Out of 12 crystals of space group R-3m that contain oxygen, we want the one with a density of 6.4 g/cm³, give or take 0.1 g/cm³. Each candidate gets its own MACE-MPA-0+D3(BJ) run in MACE.

We don't have to calculate the mean atomic mass. It's already known for every candidate:

```
candidate    mean atomic mass (u)
NaCoO2                       28.5
ScAgO2                       46.2
Ba2CaB2O6                    39.3
SrCaO2                       39.9
ScAl2CNO                     23.5
Zn2GaIn3O8                   48.1
Zr4BiSb3O14                  52.9
CaZn3O4                      37.5
ZrSiO4                       30.6
AlCuO2                       30.6
Ta2W2O11                     60.4
Zn3CdO4                      46.6
```

In crystals of space group R-3m that contain oxygen, earlier results link the two. A higher mean atomic mass mostly means a higher density. We let that steer the choice. Let's begin with CaZn3O4. We get 5.8 g/cm³. Too low. So next we want a higher mean atomic mass. That's ScAgO2, at 46.2 u. It gives 5.5 g/cm³. The rule of thumb didn't hold for ScAgO2. Its result is further from the target. The mean atomic mass alone doesn't decide it. We carry on. As the result falls short of the target, the next candidate has a higher mean atomic mass. Zr4BiSb3O14 (52.9 u) yields 6.3 g/cm³. That is close enough to 6.4 g/cm³. We are done after three runs.